Among 15 crystals that contain nitrogen, we look for one with a band gap of 2.14 eV, within 0.10 eV. Each candidate is calculated in turn with HSE06 in the unnamed plane-wave code. All structures were taken after a relaxation with PBEsol.

Each candidate's mean atomic mass is already available, as listed here.

| candidate | structure | mean atomic mass (u) |
|---|---|---|
| ZrGeN2 | P4/mmm | 48 |
| MnTlCuN2 | P-4m2 | 70 |
| Ga3SbN4 | P3m1 | 48 |
| YSc2InN4 | I-4m2 | 44 |
| Ti4CrMoN6 | C2/m | 35 |
| ScAl2N3 | P3m1 | 23 |
| GaN | wurtzite | 42 |
| Al2InBN4 | P-42m | 29 |
| Sc4GaN5 | I4/m | 32 |
| Y3ScGa2N6 | Cm | 45 |
| ZrHfTi2N4 | Cmmm | 53 |
| Sc3GaN4 | C2/m | 33 |
| HfGeN2 | R3m | 70 |
| Na2MnN2 | P-3m1 | 26 |
| Ta2NbCrN4 | P3m1 | 70 |

Previous work on crystals that contain nitrogen shows that their mean atomic masses and band gaps mostly move in opposite directions, which guides the selection.

The first candidate is Ta2NbCrN4, with a band gap of 0.00 eV. This is too low, so a crystal with a lower mean atomic mass is next: ZrGeN2, with 48 u. It gives 0.00 eV. The last value is too low. A lower mean atomic mass points to Na2MnN2, at 26 u, which gives 0.00 eV. The result is below the target. We turn to ScAl2N3, whose mean atomic mass is lower at 23 u, and obtain 4.27 eV. No crystal meeting the condition was found in four runs. Taken together with the guiding rule, the results narrow the wanted mean atomic mass to the interval between 23 u and 26 u. The untried candidates all lie outside it, so the search ends. The closest value obtained was 4.27 eV, for ScAl2N3.